Search among 10 crystals of space group P4/mbm for a bulk modulus of 158.48 GPa (tolerance 6.00 GPa). Each candidate run separately, PBE in the unnamed code. Known values of formation energy from previous calculations, per candidate:

\begin{tabular}{lr}
\hline
candidate & formation energy (eV/atom) \\
\hline
Ca3Mg2 & -0.034 \\
Ca3Ag2 & -0.300 \\
MgHfO3 & -2.798 \\
HfPbO3 & -2.491 \\
Rb2ClF & -2.228 \\
LiY2Si2 & -0.671 \\
Ca3In2 & -0.397 \\
SrHfO3 & -3.317 \\
ScAlO3 & -3.009 \\
LiRh2Si2 & -0.757 \\
\hline
\end{tabular}

Earlier results for crystals of space group P4/mbm show that a higher formation energy mostly goes with a lower bulk modulus. This guides the choice of candidates here. Start with ScAlO3: 198.40 GPa. Too high, so the search moves to a higher formation energy. Rb2ClF, with -2.228 eV/atom, gives 14.43 GPa. A line through the last two points gives formation energy near -2.840 eV/atom. MgHfO3, at -2.798 eV/atom, is nearest. Result 162.65 GPa. Accepted as the crystal looked for. Total: three runs.